Task: find which of 12 crystals that contain indium had a band gap of 1.582 eV, within 0.100 eV. The band gap was calculated with HSE06 in VASP, one candidate at a time. Before these runs, the structures had been relaxed using PBEsol. Known beforehand, the mean atomic mass of each candidate is listed below.

```json
[
  {"candidate": "YSc2InN4", "structure": "I4/mmm", "mean atomic mass (u)": 43.71},
  {"candidate": "Sc3Al2InN6", "structure": "P3m1", "mean atomic mass (u)": 32.31},
  {"candidate": "ScGa2InB4N8", "structure": "C2", "mean atomic mass (u)": 28.41},
  {"candidate": "Sc4AlInN6", "structure": "Pm", "mean atomic mass (u)": 33.81},
  {"candidate": "InCuF4", "structure": "C2/m", "mean atomic mass (u)": 42.39},
  {"candidate": "GaInN2", "structure": "Pmn2_1", "mean atomic mass (u)": 53.14},
  {"candidate": "YSc2In3N6", "structure": "C2", "mean atomic mass (u)": 50.61},
  {"candidate": "Al3InO6", "structure": "C2/m", "mean atomic mass (u)": 29.18},
  {"candidate": "Ga5InSb5N", "structure": "Pmm2", "mean atomic mass (u)": 90.52},
  {"candidate": "YScIn2N4", "structure": "Pmm2", "mean atomic mass (u)": 52.44},
  {"candidate": "ScGaInN3", "structure": "Pm", "mean atomic mass (u)": 45.25},
  {"candidate": "Al2GaInS6", "structure": "Pm", "mean atomic mass (u)": 43.09}
]
```

Guide for the choice: in earlier results for crystals that contain indium, those with a higher mean atomic mass mostly had a smaller band gap.

First candidate: Sc3Al2InN6. Its band gap came out as 2.752 eV.

Since the value was too high, the next candidate needed a higher mean atomic mass. ScGaInN3, at 45.25 u, was run and gave 1.750 eV.

A linear estimate gave a mean atomic mass of about 47.42 u for the target. Among the remaining crystals, YSc2In3N6 (50.61 u) came nearest. It gave 2.710 eV.

The run on YSc2In3N6 did not follow the rule of thumb and took the result away from the target. Other factors besides the mean atomic mass were at work. The search went on. Since the value was too high, the next candidate needed a higher mean atomic mass. GaInN2, at 53.14 u, was run and gave 1.574 eV.

Its result lay within the tolerance, so this was the crystal looked for. The search ended after four runs.